This section determines, by calculation with LDA in VASP 6.6.1, the thickness of a film with (100) faces that gives SrS3 (Aea2) an ionisation energy of 4.637 eV to within 0.006 eV. Before these calculations, the structures were relaxed with HSE06. At settings other than 6.7, 10.1, 13.5 and 16.9 Å, no runs could be done.

The search begins at 13.5 Å, where the result is 4.619 eV. Being too low, the result calls for a change of setting whose direction is not yet known. The run at 6.7 Å gives 4.875 eV. The target falls between the values obtained at 6.7 Å and at 13.5 Å. At 10.1 Å, an intermediate setting, the result is 4.633 eV. The deviation from the target is now within the tolerance, and the search is concluded.